**Finding the share of N replaced by B that gives ZrN (rock salt) a chosen distance to the site's neighbours**

For ZrN (rock salt), a distance to the site's neighbours of 2.275 Å is targeted, with a tolerance of 0.002 Å. The share of N replaced by B is varied, and each setting is calculated with PBEsol in Quantum ESPRESSO 7.5. The available runs cover the settings 0, 6.25, 12.5 and 25 %. No other setting can be run.

The initial setting is 25 %. It gives 2.309 Å. The first run was made at an extreme setting. Its result was too high. This left only the settings on one side as candidates. The next choice was 6.25 %, which gave 2.295 Å.

The last step went the right way but not far enough. The next run is at 0 %, further on. It gives 2.276 Å. The result meets the target of 2.275 Å within the tolerance. No further run is needed, and the search ends after three runs.